At which shear strain between [11-20] and [0001] does the mean nearest-neighbour distance of LuMg6Sc (P-6m2) reach 3.1571 Å, within 0.0040 Å? PBEsol calculations in VASP answer this. The entries for this crystal cover 0, +1.8, +3.6 and +5.4 % and no other settings.

The search begins at +3.6 % with a result of 3.1040 Å. Below target, direction unknown: a run at 0 % gives 3.1568 Å. This satisfies the tolerance. No more settings are tried.